MACE 0.3.16 calculations with MACE-MPA-0 guide the search. The target is a mean nearest-neighbour distance of 2.216 Å for HfMoN2 (P-6m2), within 0.001 Å. We vary the pressure. The runs exist for 0, 3, 6, 9 and 12 GPa, and for no other settings.

We start at 0 GPa. The result is 2.224 Å.

Here pressure usually brings the atoms closer together. Our result is too high, so 6 GPa is the sensible next step. It yields 2.208 Å.

The last two runs give a linear estimate of about 3.0 GPa. We choose 3 GPa, the closest setting, and find 2.216 Å.

This lies within the tolerance of the target, so the search ends.